Calculations with PBE+D3(BJ) in GPAW are performed on one candidate at a time to find which of 15 crystals that contain bromine has a band gap of 3.65 eV, within 0.10 eV. The crystal structures had previously been relaxed with PBE. Each candidate's mean atomic mass, already known, is given in the table below.

| candidate | structure | mean atomic mass (u) |
|---|---|---|
| Cs2SnPbBr6 | P4/mmm | 107.12 |
| KLaBr2Cl2 | R3m | 68.12 |
| CuAgBr2 | R3m | 82.81 |
| Cs2CaZnBr6 | Fm-3m | 85.07 |
| Cs2ZnPbBr6 | I4/m | 101.78 |
| Cs2SnI3Br3 | Fmm2 | 111.66 |
| Cs2ZnSnBr6 | I4/m | 92.93 |
| Hg2AsBr | P3m1 | 139.00 |
| Au4Br2N3Cl | C2 | 102.52 |
| GaBi3Br3 | Pm-3m | 133.77 |
| Li2AgBr3 | C2/m | 60.24 |
| KLaBr4 | R-3m | 82.94 |
| AlCuAsBr | I2_12_12_1 | 61.34 |
| SrBrF | P4/nmm | 62.17 |
| Na6BrClO2 | P4/mmm | 28.53 |

Earlier results indicate that, within crystals that contain bromine, the band gap mostly falls as the mean atomic mass rises: those with a higher mean atomic mass have a smaller band gap. The search was directed on this basis.

The first crystal examined is Cs2ZnPbBr6, and its band gap is 1.79 eV. To raise the result, a crystal with a lower mean atomic mass is selected: SrBrF (62.17 u). Its calculation yields 4.99 eV. A linear estimate from the two most recent results suggests a mean atomic mass of roughly 78.76 u. The closest candidate left is CuAgBr2, at 82.81 u, which yields 0.38 eV. A straight-line estimate through the latest two results gives a mean atomic mass of about 68.17 u. Of the candidates not yet calculated, KLaBr2Cl2 lies nearest, at 68.12 u, and yields 3.63 eV. This crystal meets the target within the tolerance and is thus the one being looked for.